### Which strain along [0001] under uniaxial stress gives AlIn2N3 (P-3m1) the wanted bulk modulus

Using PBEsol in Quantum ESPRESSO, I searched for the strain along [0001] under uniaxial stress at which AlIn2N3 (P-3m1) has a bulk modulus of 186.99 GPa, to within 1.00 GPa. The available runs cover -2.4, -1.2, 0, +1.2 and +2.4 % and nothing in between.

The run at 0 % comes out at 200.98 GPa. Since the result is too high and one point gives no direction, I add a run at −2.4 %. It gives 214.55 GPa. Drawing a straight line through the last two results puts the target at about +2.5 %. At +2.4 %, the nearest setting I can use, the result is 186.85 GPa. That is within the tolerance, so I ended the search here after three runs.

Each run discussed in this entry appears in the following table, in the order it was made.

| strain (%) | bulk modulus (GPa) |
|---|---|
| 0 | 200.98 |
| −2.4 | 214.55 |
| 2.4 | 186.85 |